### Which of the crystals of three elements has the wanted band gap

This page tracks a search among 11 crystals of three elements. The goal is a band gap of 2.21 eV, give or take 0.09 eV. Candidates are calculated one by one with LAK in VASP. Structure relaxation was done separately, with PBE. The table below gives the known mean atomic mass of each candidate.

```
candidate  structure  mean atomic mass (u)
YAl3N4         Pm-3m                 28.23
Zn2CdO3        I-4m2                 48.53
TiTa3C4         C2/m                 79.85
NbNO          I4_1md                 40.97
SnPbB12       P4/mmm                 32.55
AlCoRu          I4mm                 62.33
Ga2InN3       I4/mmm                 49.38
YScIn           P3m1                 82.89
ZnRh2Ge3        Fmm2                 81.52
NiCO3           R-3c                 23.74
Ga2AsP           R3m                 61.34
```

We pick candidates using earlier results for crystals of three elements. In that group, a higher mean atomic mass mostly means a smaller band gap.

Candidate 1 is SnPbB12. It gives 1.24 eV. Since the value is too low, we look for a lower mean atomic mass. NiCO3 has 23.74 u. It gives 3.33 eV. Drawing a straight line through the last two results gives a mean atomic mass of about 28.46 u. We pick YAl3N4, whose mean atomic mass of 28.23 u is closest. It gives 2.25 eV. The result is close enough to the target. So this crystal is the one we wanted.